The task is to find the biaxial strain in the (0001) plane at which the density of MgZn4O5 (R-3m) reaches 6.779 g/cm³, within 0.007 g/cm³. This is answered by calculations with rigid-ion Morse in LAMMPS. Calculations can be carried out only at the following settings: -1.5, -1, -0.5 and 0 %.

Starting at 0 %, the calculation gives 6.642 g/cm³. With the value too low, the choice of the next setting follows from physics: stretching a crystal usually lowers its density. The run at −1 % gives 6.735 g/cm³. Drawing a straight line through the last two points puts the target near −1.47 %. The next run is therefore made at −1.5 %, the nearest available setting, and gives 6.782 g/cm³. This result is acceptable within the tolerance, which ends the search.